Finding the biaxial strain in the (001) plane that gives BN (zinc blende) a chosen mean nearest-neighbour distance

The aim here is to find the biaxial strain in the (001) plane at which the mean nearest-neighbour distance of BN (zinc blende) reaches 1.578 Å, to within 0.002 Å. This was done with calculations using PBEsol in ABINIT. Because the available runs cover just -1.5, 0, +1.5 and +3 %, the question can only be answered to the resolution of these settings.

Starting at 0 % gives a value of 1.562 Å. It is known that stretching a crystal usually moves its atoms apart. As the result up to this point was too low, this pointed towards +3 %, which gave 1.586 Å. A straight line through the last two runs reaches the target at about +2.0 %. The nearest available setting is +1.5 %, which gives 1.574 Å. None of the available settings met the tolerance. The target, 1.578 Å, lies between the results for +1.5 % and +3 %, two neighbouring settings, and +1.5 % comes closest with 1.574 Å. Drawing a straight line between the two results gives an estimate of about +2.0 % for the target.

All the calculations mentioned so far are collected in the table below, in chronological order.

```
strain (%)  mean nearest-neighbour distance (Å)
0                                         1.562
3                                         1.586
1.5                                       1.574
```